The task is to find, among 8 crystals of the WC type, a crystal whose volume per atom is 13.5 Å³ within 0.3 Å³. Calculations with PBE in VASP treat one candidate after another.

Each candidate's mean atomic mass is already available, as listed here.

```
candidate  mean atomic mass (u)
TiC                          30
OsH                          96
ZnHg                        133
RuSi                         65
KOs                         115
GeN                          43
BiN                         111
MgS                          28
```

For crystals of the WC type, previous calculations show a trend: the mean atomic mass and the volume per atom mostly rise together. A higher mean atomic mass therefore suggests a larger volume per atom.

The first candidate is GeN, with a volume per atom of 11.3 Å³.

The last value is too low. A higher mean atomic mass points to RuSi, at 65 u, which gives 13.5 Å³.

With a value this close to the target of 13.5 Å³, this crystal is the answer, found after two runs.